The question for CdSe (wurtzite) is at which biaxial strain in the (10-10) plane its phonon-limited hole mobility at 300 K in the strained plane reaches 33.0 cm²/(V s), within 0.4 cm²/(V s). We answer it with r2SCAN calculations in VASP 6.6.1. Mobilities combine HSE06 bands (VASP) with GGA electron–phonon couplings (Quantum ESPRESSO). The setup allows runs at -1, 0, +1 and +2 % only, and nothing in between.

A first run at -1 % yields 50.0 cm²/(V s).
The first run already used the setting at the end of the range, and its value came out too high. Only settings on one side remain, so the next run used 0 %, which gave 36.8 cm²/(V s).
The last step went the right way but not far enough, so the next run is at +1 %, further on. It gives 32.8 cm²/(V s).
That result falls inside the tolerance, and the search ends after three runs.
Between the runs, an interpolation suggests that 33.0 cm²/(V s) would be hit at about +0.95 %.